Co2B (I4/mcm): maximum atomic spin moment against biaxial strain in the (001) plane

For Co2B (I4/mcm), the maximum atomic spin moment depends on the biaxial strain in the (001) plane. This search finds the biaxial strain in the (001) plane that gives a maximum atomic spin moment of 1.176 μB, within 0.009 μB. The calculations are done with PBE in Quantum ESPRESSO 7.5. The available settings are limited to -1.5, 0, +1.5 and +3 %.

A first calculation is made at 0 %. It returns 1.148 μB. The target is higher than this result. A second point is needed to find the direction. At +3 %, the value is 1.259 μB. The results at 0 % and +3 % bracket the target. The next run therefore uses +1.5 %, which lies between them. It gives 1.194 μB. The search ends without a match. The settings 0 % and +1.5 % are adjacent, and their results bracket the target of 1.176 μB. Neither is close enough. The nearest result is 1.194 μB, from +1.5 %. Interpolating linearly between them gives about +0.9 %.